Among 10 crystals of four elements, one was sought whose band gap came to 0.56 eV, to within 0.10 eV. The candidates were calculated one by one with PW91, using GPAW. All structures used here had first been relaxed with PBE.

Already known for all candidates was the mean atomic mass, as shown in the following table.

| candidate | mean atomic mass (u) |
|---|---|
| AlIn2AsP2 (P3m1) | 65.6 |
| Cr2WMoN4 (P3m1) | 55.0 |
| ZnCdTeSe (R3m) | 96.1 |
| AlGaBN3 (P3m1) | 24.9 |
| Li2MgMn3O8 (R-3m) | 23.6 |
| BeCd2HgSe4 (Pm) | 93.8 |
| Mg2GeSnO4 (Pm) | 38.0 |
| ZrHfTi2O8 (C222) | 41.1 |
| LiMgVO4 (Cmcm) | 20.9 |
| FeCu2SnSe4 (Fmm2) | 77.2 |

Previous results had indicated that, among crystals of four elements, a higher mean atomic mass usually meant a smaller band gap, and candidates were chosen with this in view. The search began with AlGaBN3, which gave 3.28 eV. As the value was above the target, FeCu2SnSe4 was calculated next, having a higher mean atomic mass, 77.2 u. It gave 0.00 eV. A straight line through the last two results put the target at a mean atomic mass of about 68.3 u. Of the candidates left, AlIn2AsP2 came nearest, at 65.6 u, and it gave 0.79 eV. The search concluded after three runs without identifying the crystal. The interval from 65.6 u to 77.2 u was where its mean atomic mass should have fallen, as judged from the results and the rule that had directed the search. None of the untried candidates had a value in that range. The closest value recorded was 0.79 eV, belonging to AlIn2AsP2.